The question was at which strain along [100] under uniaxial stress the uniaxial stress of NbMnP (Pnma) comes to -1.5 GPa, within 0.3 GPa. I answered it by calculations with PBEsol in VASP. Runs are possible only at the following settings: -1, -0.5, +0.5 and +1 %.

I began at -1 %, which gave -2.7 GPa.

It is known that more stretching needs more tensile stress. As the value was too low, the next run used -0.5 %, and the result was -1.3 GPa.

With this result the target is met within the tolerance, after two runs.